**Search over pressure for a target volume per atom of SrWO4 (I4_1/a)**

At which pressure does SrWO4 (I4_1/a) reach a volume per atom of 14.061 Å³, within 0.060 Å³? This is determined by calculations with PET-OMAD-S in UPET. No runs are provided outside the set 0, 2, 4, 6 and 8 GPa.

Starting value: 13.136 Å³ at 8 GPa. The current value is too low. Since pressure lowers the volume per atom, the next setting is 6 GPa, which gives 13.403 Å³. From the last two points, a straight line predicts the target at about 1.1 GPa. Running at 2 GPa, the nearest available value, gives 14.033 Å³. This is within the tolerance, and the search ends.